# Screening crystals that contain copper for a set value of minimum direct gap

Which of 10 crystals that contain copper has a minimum direct gap of 0.41 eV, within 0.10 eV? The minimum direct gap is calculated with PBE+U in Quantum ESPRESSO, one candidate at a time. The geometries come from an earlier relaxation with PBEsol. The mean atomic mass of each candidate is already known and is listed below.

```
candidate          mean atomic mass (u)
ScInCu2O4 (C2/m)                  43.86
Cu4NF (P-43m)                     47.86
Cu4BrN (P-43m)                    58.02
CuAgO (Cmme)                      62.47
ScGaCu2O4 (P-3m1)                 38.22
AlGaCu2O4 (P-3m1)                 35.97
Cu4NCl (P-43m)                    50.61
YCuO2 (R-3m)                      46.11
GaInCu2O4 (P-3m1)                 46.95
CuSbSeO (R3m)                     70.07
```

Earlier results for crystals that contain copper show that those with a higher mean atomic mass mostly have a smaller minimum direct gap. This guides the choice.

For the first candidate, Cu4NCl, the calculated minimum direct gap is 1.25 eV. A value above the target calls for a higher mean atomic mass. The choice is Cu4BrN, whose mean atomic mass is 58.02 u, and its result is 1.17 eV. This is too high, so a crystal with a higher mean atomic mass is next: CuAgO, with 62.47 u. It gives 0.40 eV. This crystal is the one sought, and the search ends.